The aim is the biaxial strain in the (0001) plane at which Al2SbAs (P3m1) has a mean nearest-neighbour distance of 2.501 Å, to within 0.002 Å. Calculations use PBEsol in VASP 6.6.1. Runs are restricted to -2, -1, 0, +1 and +2 %, and the search is confined to these settings.

Starting at 0 %, the result is 2.520 Å. It is known that stretching a crystal usually moves its atoms apart. Because the current value is too high, the next run used −2 % and obtained 2.502 Å. That result is within the tolerance, and the search stops after two runs.